Finding the biaxial strain in the (0001) plane that gives Ca4PdO6 (R-3c) a target density

The task was to determine at which biaxial strain in the (0001) plane Ca4PdO6 (R-3c) has a density of 4.212 g/cm³ to within 0.010 g/cm³. I answered it with LAK runs in VASP 6.6.1. The available settings are limited to -3.6, -2.4, -1.2 and 0 %, and I have no runs at any other value.

The first run, at -1.2 %, gave 4.287 g/cm³.

At this point the result is too high. I know that stretching a crystal usually lowers its density, so the next setting to try is 0 %. It gave 4.217 g/cm³.

The result lies within the tolerance of the target, so no further runs are needed.